Which of the crystals of three elements has the wanted Debye temperature

Among 11 crystals of three elements, we looked for one with a Debye temperature of 371 K, within 20 K. The Debye temperature was calculated with MACE-MPA-0 in MACE, candidate by candidate. The table below lists the known mean atomic mass of each candidate.

\begin{tabular}{lrr}
\hline
candidate & structure & mean atomic mass (u) \\
\hline
BeSeO4 & I-4 & 25.3 \\
LaPbBi2 & P4/mmm & 191.0 \\
AuPdSn2 & P-31m & 135.2 \\
MgCd4O5 & R-3m & 55.4 \\
AlInO3 & R3c & 38.0 \\
FeCo2Pd3 & Pmm2 & 82.2 \\
HfGeO4 & I-4m2 & 52.5 \\
Rb6PbO5 & I4mm & 66.7 \\
NbAl6Mo & Cmmm & 43.8 \\
In2SeS & P4/nmm & 85.2 \\
LiNbO3 & R3c & 29.6 \\
\hline
\end{tabular}

The choice followed earlier results for crystals of three elements. In these, the Debye temperature was mostly lower where the mean atomic mass was higher. First came Rb6PbO5. Its Debye temperature was 215 K. Too low. The next candidate needed a lower mean atomic mass. BeSeO4 had 25.3 u and gave 420 K. Fitting a straight line to the last two results gave a mean atomic mass of about 35.2 u. The next run was on AlInO3, with 38.0 u. The value was 590 K. This time the rule of thumb failed. AlInO3 was further from the target. So mean atomic mass was not all that counted, and we continued. We are too high. A crystal with a higher mean atomic mass should help. MgCd4O5 has 55.4 u and gives 371 K. This crystal met the target of 371 K. The search ended.